Question: which of 14 crystals of space group P6/mmm that contain tellurium has a density of 2.015 g/cm³, within 0.300 g/cm³? The density is calculated one candidate at a time with PBE in VASP.

Known mean atomic mass of each candidate:

| candidate | mean atomic mass (u) |
|---|---|
| BeTe | 68.31 |
| Sn2As2Te | 102.97 |
| Te3O2 | 82.96 |
| SnTe3 | 125.38 |
| Hf5Te | 170.01 |
| WTe | 155.72 |
| PtTe2 | 150.09 |
| Mg3Te2 | 65.62 |
| Sn3TeS2 | 91.31 |
| HgTe | 164.09 |
| Be7Te | 23.84 |
| CdTe6 | 125.43 |
| Na2Sr2Te3 | 86.29 |
| Al2P3Te | 45.75 |

In earlier results for crystals of space group P6/mmm that contain tellurium, mean atomic mass and density mostly rise together: a higher mean atomic mass goes with a higher density. The next candidate is chosen on that basis.

Starting with Mg3Te2: 3.029 g/cm³. The result is too high. Moving to a lower mean atomic mass, Al2P3Te at 45.75 u gives 3.998 g/cm³. The result for Al2P3Te moved away from the target, against the rule of thumb. Mean atomic mass is not all that counts. The search continues. To bring the value down, Be7Te is chosen for its lower mean atomic mass (23.84 u). Result: 1.833 g/cm³. This crystal is the one that was looked for, and the search ends.